Calculations with LDA, run in Elk, were used to find the biaxial strain in the (001) plane that brings the minimum direct gap of RbBr (rock salt) to 3.878 eV, allowing a deviation of 0.007 eV. The crystal structures used here had been relaxed beforehand with PBEsol. Calculations for this entry are available only at -1.6, -0.8, 0, +0.8 and +1.6 %.

A first calculation at 0 % returns 3.963 eV. Since the result is too high and one run cannot indicate the direction, +0.8 % is tried next, with the result 3.922 eV. By a linear estimate from the last two runs, the target should lie near +1.66 %. Using the closest available setting, +1.6 %, gives 3.882 eV. The value is close enough to the target of 3.878 eV, which ends the search after three runs.

For reference, every run mentioned so far appears below, in the sequence in which it was performed.

```json
[
  {"strain (%)": 0, "minimum direct gap (eV)": 3.963},
  {"strain (%)": 0.8, "minimum direct gap (eV)": 3.922},
  {"strain (%)": 1.6, "minimum direct gap (eV)": 3.882}
]
```